Density of Si6GeC5 (P31m) as a function of biaxial strain in the (0001) plane

The aim is to find the biaxial strain in the (0001) plane at which the density of Si6GeC5 (P31m) reaches 3.45 g/cm³, within 0.01 g/cm³. This is determined by calculations with PET-OMat-S in UPET. The admissible settings for a run are limited to -2, -1, 0, +1 and +2 %.

The first run, at +1 %, gives 3.43 g/cm³. At this stage the result was too low. It is known that stretching a crystal usually lowers its density. Accordingly, the search moved to −1 %, where the calculated value was 3.55 g/cm³. With the target bracketed by the runs at −1 % and +1 %, the next run is placed at 0 %, giving 3.49 g/cm³. For +1 % the result was 3.43 g/cm³, the closest obtained to the target of 3.45 g/cm³. It nevertheless lies outside the tolerance, as does the result for the other neighbouring setting, and no setting between 0 % and +1 % is available. Linear interpolation between them gives about +0.7 %.